This entry searches 12 crystals that contain tellurium for one with an effective hole mass of 0.34 mₑ, within 0.01 mₑ. Each candidate is calculated in turn with PBE in SIESTA 5.4.2. All calculations start from structures that had already been relaxed with PBEsol. Earlier calculations already give the minimum direct gap for every candidate, as listed here.

| candidate | minimum direct gap (eV) |
|---|---|
| Zn5CdTe5S (P3m1) | 0.5 |
| Zn5CdTe5Se (P3m1) | 0.7 |
| Mg5TeSe2S2 (I4mm) | 1.8 |
| Mg2Zn2Te3S (Pm) | 0.8 |
| Zn6Te2SeS3 (P3m1) | 0.6 |
| KSc2AgTe4 (P2/m) | 0.4 |
| Mg2Hg2TeSe3 (Pm) | 0.4 |
| Cd4TeSeS2 (Cm) | 0.6 |
| MgZnHgTe3 (P3m1) | 0.7 |
| NaScTe2 (I4/mcm) | 0.8 |
| Pb5TeSe2S2 (I4mm) | 0.4 |
| Cd5Te4Se (R3m) | 0.6 |

Among crystals that contain tellurium, a larger minimum direct gap has mostly gone with a larger effective hole mass in earlier results. That is a useful guide for picking the next candidate.

A first calculation for Zn6Te2SeS3 yields an effective hole mass of 0.32 mₑ. Too low. Moving to a larger minimum direct gap, the next choice is Zn5CdTe5Se (0.7 eV), which yields 0.30 mₑ. With Zn5CdTe5Se, the result went the wrong way. The minimum direct gap alone does not decide the outcome, and the search carries on. Since the result is below the target, a crystal with a larger minimum direct gap comes next. Mg2Zn2Te3S, at 0.8 eV, gives 0.34 mₑ. That is close enough to 0.34 mₑ, which makes this the crystal the search was after.